## Crystals of space group P2/m: identification of a crystal with a specified band gap

The search covers 10 crystals of space group P2/m, with the aim of finding a band gap of 3.465 eV (tolerance 0.030 eV). Candidates were calculated one after another with LDA in Quantum ESPRESSO. Prior to these calculations, the crystal structures were relaxed with PBE+D3(BJ).

The mean atomic mass of each candidate, known beforehand, is listed below.

| candidate | mean atomic mass (u) |
|---|---|
| ZrHfV2Te8 | 116.0 |
| GeSnS4 | 53.3 |
| HfPtS4 | 83.6 |
| NbAlTe4 | 105.0 |
| NbVSn2S8 | 53.1 |
| ZrSnSe4 | 87.6 |
| MgCdCl4 | 46.4 |
| W2Se3S | 106.1 |
| ZrHfTaVTe8 | 126.9 |
| Sn2SeS3 | 68.8 |

Within crystals of space group P2/m, earlier results link a higher mean atomic mass to a smaller band gap in most cases. The candidates were chosen on this basis.

1. The first candidate is NbVSn2S8, with a band gap of 0.000 eV.
2. Since the value falls short of the target, MgCdCl4 was taken next because of its lower mean atomic mass of 46.4 u. The result is 3.484 eV.

With this result within the tolerance, the search is complete. It required two runs.